# A search through crystals that contain arsenic for a wanted value of effective electron mass

Problem: among 11 crystals that contain arsenic, find one with an effective electron mass within 0.01 mₑ of 0.43 mₑ. Method: PBEsol, in Quantum ESPRESSO, calculating one candidate after another. For each candidate, the minimum direct gap is available from earlier calculations, as listed here.

```
candidate,structure,minimum direct gap (eV)
AlGa2AsN2,C222_1,0.9
Ga4InAs2P3,Cm,0.8
Al2GaSb2As,I-4m2,0.4
Ca3AsI3,Pm-3m,1.2
Al2In4AsP5,Pmm2,1.0
SrCa2As2,P-3m1,1.7
CaMgAsBr,Pmm2,1.2
Ga2In3AsP4,R3m,0.4
BaAsH,R3m,1.0
Al7Sb3As4,R3m,0.5
Na2SnAs2S6,P-3,1.5
```

Among crystals that contain arsenic, a larger minimum direct gap mostly goes with a larger effective electron mass, according to earlier results. This helps us choose the next candidate.

The first candidate is Ca3AsI3, and its effective electron mass comes out as 0.33 mₑ. The value falls short, which points to a crystal with a larger minimum direct gap. For Na2SnAs2S6 (minimum direct gap 1.5 eV) the calculation yields 0.38 mₑ. From a straight line through the last two results we estimate a minimum direct gap of 1.8 eV. The nearest candidate left is SrCa2As2, with 1.7 eV, giving 0.66 mₑ. The last step is to compare the remaining candidates with the range the search now calls for. By the search rule and the results so far, a minimum direct gap between 1.5 eV and 1.7 eV is needed to reach 0.43 mₑ. None of the untried candidates has one. With three runs made in total, the search ends, and the closest result belongs to Na2SnAs2S6, with 0.38 mₑ.